### Finding the share of Ga replaced by Ti at which AlGa3O6 (R3) reaches a target volume per atom

At which share of Ga replaced by Ti does the volume per atom of AlGa3O6 (R3) reach 9.87 Å³, within 0.03 Å³? This question is answered by calculations with MACE-MPA-0 in MACE. Calculations can be carried out only at the following settings: 0, 33.3, 66.7 and 100 %.

The run at 66.7 % serves as a starting point and gives 10.12 Å³.
This is too high. Since a single run does not show in which direction to proceed, a second run is made at 100 %. It gives 10.16 Å³.
Since the previous step led away from the target, the next calculation is made at 0 %, with the result 9.63 Å³.
According to a straight line through the last two points, the target lies at roughly 45 %. At 33.3 %, the nearest available setting, the value is 9.89 Å³.
Since this is within the tolerance, the search is complete.